### The ionisation energy of films with (100) faces and the search for a target value

Which of 14 films with (100) faces has an ionisation energy of 5.5 eV, within 0.1 eV? To answer this, we run r2SCAN calculations in the unnamed plane-wave code, one candidate at a time.

Each candidate's mean nearest-neighbour distance is known from earlier calculations. The values are as follows.

```
candidate         crystal structure                     film  mean nearest-neighbour distance (Å)
HfO2(100)                  P4_2/nmc                    7.1 Å                                 2.01
BaCu2PbO3(100)                    –  13 Å, Pb at the surface                                 1.97
Li2ScInO4(100)                I-4m2                    6.4 Å                                 2.09
CaCu2O3(100)                   Pmmn                    4.1 Å                                 1.90
CsRb4Ca2As3(100)             I4/mmm                   10.9 Å                                 3.29
Zn4TeSe2S(100)                I-42m                   11.4 Å                                 2.35
Al2Ga3Sb4As(100)               Imm2                    8.6 Å                                 2.59
YSc2InN4(100)                 I-4m2                   11.6 Å                                 2.23
KNa2AsO4(100)                 I-42m                   14.3 Å                                 1.96
GaInSb2(100)                 Pmn2_1                    8.9 Å                                 2.69
Ag2GeO3(100)                   Pmmn                    9.1 Å                                 1.89
Sr5TeSe4(100)                  I4/m                   19.9 Å                                 3.08
TiSiO4(100)                    Cmmm                    9.4 Å                                 1.77
Sr2FeCuSO3(100)              P4/nmm                    7.7 Å                                 2.14
```

Earlier results for films with (100) faces show that those with a larger mean nearest-neighbour distance mostly have a lower ionisation energy. I use this to guide the choice.

1. Our first calculation treats CsRb4Ca2As3(100) and gives an ionisation energy of 1.8 eV.
2. With the result below the target, we turn to a smaller mean nearest-neighbour distance. The candidate Li2ScInO4(100) has a mean nearest-neighbour distance of 2.09 Å and gives 5.4 eV.

This matches 5.5 eV within the tolerance, so the search ends here after two runs.